Of 10 crystals of four elements, one is sought whose minimum direct gap is 5.234 eV, within 0.200 eV. Runs use LDA in SIESTA 5.4.2, one candidate after another. From earlier calculations, the candidates have the following values of volume per atom.

| candidate | structure | volume per atom (Å³) |
|---|---|---|
| Al5Sb2As2P | R3m | 24.504 |
| MgZn3Se2S2 | Cm | 21.387 |
| ScSnSe2I | I-4m2 | 31.878 |
| GaPb2SbO6 | P4/mmm | 12.364 |
| Mg2Zn4Se5S | P3m1 | 22.901 |
| Al2GaInN4 | Cm | 11.669 |
| NaLiMg2F6 | Amm2 | 9.953 |
| Sr2LiAuO4 | P4/mmm | 13.223 |
| CaMgC2O6 | R-3 | 10.190 |
| Sc3Al2InN6 | P3m1 | 12.898 |

In earlier results for crystals of four elements, the minimum direct gap was mostly smaller where the volume per atom was larger. This rule, limited to crystals of four elements, informs the selection.

The search starts with GaPb2SbO6, whose minimum direct gap comes out at 0.445 eV.

Below the target, so the search moves to a smaller volume per atom. NaLiMg2F6, with 9.953 Å³, gives 7.009 eV.

Joining the last two points with a straight line gives a volume per atom near 10.605 Å³. CaMgC2O6, with 10.190 Å³, is nearest among the rest and gives 5.300 eV.

This crystal is the one sought. The search is complete after three runs.